## Screening point defects in crystals that contain tungsten for a prescribed change in volume per atom

We search 13 point defects in crystals that contain tungsten for a change in volume per atom of 2.60 %, allowing a tolerance of 0.10 %. Each candidate is treated individually with VASP at the rev-vdW-DF2 level.

The following table gives the distance to the site's neighbours of the candidates, taken from previous calculations.

```
candidate	crystal structure	defect	mean distance to neighbours (Å)
W2Se3S	P3m1	25% Fe	2.40
W3MoSe4S4	Pm	P-doped, cell of 24 atoms	2.42
WMoTeSe3	P3m1	16.7% Sb	2.79
WMo3S8	Pmm2	P-doped, cell of 24 atoms	2.42
WSnSe4	P-6m2	6.25% Sb	2.81
W4Te3Se2S3	Pm	25% Sb	2.85
NbWTeS3	P3m1	I-doped, +0.8% biaxial strain in the (0001) plane, cell of 24 atoms	2.75
W4TeSe4S3	P3m1	Bi-doped, cell of 36 atoms	2.90
WTe2	P6_3/mmc	V-doped, cell of 24 atoms	2.69
ZrWTeSe3	P-3m1	25% In	2.75
WMoSe2S2	P3m1	12.5% Sb	2.79
HfWTe3S	P3m1	V-doped, cell of 24 atoms	2.46
NbW3SeS7	P3m1	I-doped, cell of 48 atoms	2.81
```

Among point defects in crystals that contain tungsten, previous calculations indicate that a larger distance to the site's neighbours generally accompanies a larger change in volume per atom, and the selection is made accordingly.

We begin with P-doped W3MoSe4S4, for which the change in volume per atom comes out as -0.63 %.

The value lies below the target. The next candidate, W4Te3Se2S3 with 25% Sb, has a larger distance to the site's neighbours of 2.85 Å and gives 2.58 %.

Accordingly, this is the crystal in question, and the search ends here.